**Determining the pressure needed for a given density of Zr2TaNbO8 (P-4m2)**

Here the aim is to adjust the pressure until the density of Zr2TaNbO8 (P-4m2) comes within 0.020 g/cm³ of 7.345 g/cm³. Each run is a calculation with PET-OMat-S in UPET. It should be kept in mind that runs are possible at 0, 2.5, 5 and 7.5 GPa and at no other settings.

We begin at 0 GPa and obtain 7.228 g/cm³.
Our result is too low, and we use what is known to decide the next step. As pressure raises the density, the appropriate setting is 5 GPa. With it we obtain 7.490 g/cm³.
A straight line through the last two results reaches the target at about 2.2 GPa. The nearest available setting is 2.5 GPa, which gives 7.356 g/cm³.
This lies within the tolerance, and we stop the search at this point.